Using PBEsol in Quantum ESPRESSO, we calculate the minimum direct gap of 10 crystals of space group R3 that contain oxygen in sequence until one reaches 2.101 eV within 0.090 eV.

For each candidate, the formation energy is known from earlier calculations and is listed below.

```
candidate     formation energy (eV/atom)
Ca2VBO6                           -2.688
Cd2GeSnO6                         -1.457
Sc2Al3In3O12                      -2.632
ZnCdSn2O6                         -1.537
VZn2BO6                           -1.978
LiInSn2O6                         -1.774
Li2ZrTeO6                         -2.137
Li7SbO6                           -1.883
CdCo2SnO6                         -1.206
VCd2BO6                           -1.819
```

For crystals of space group R3 that contain oxygen, a smaller minimum direct gap has mostly been found together with a higher formation energy, and the selection relies on this.

The first candidate is Li7SbO6, with a minimum direct gap of 3.801 eV.

This is too high, so a crystal with a higher formation energy follows: Cd2GeSnO6, with -1.457 eV/atom. It gives 0.880 eV.

The last two results, joined by a straight line, point to a formation energy of roughly -1.635 eV/atom. ZnCdSn2O6, with -1.537 eV/atom, is nearest among those left and returns 1.320 eV.

This is too low, so a crystal with a lower formation energy follows: VCd2BO6, with -1.819 eV/atom. It gives 2.555 eV.

Drawing a straight line through the last two results suggests a formation energy near -1.715 eV/atom. The nearest remaining candidate is LiInSn2O6 (-1.774 eV/atom), giving 2.062 eV.

The search concludes with this crystal, which matches the target.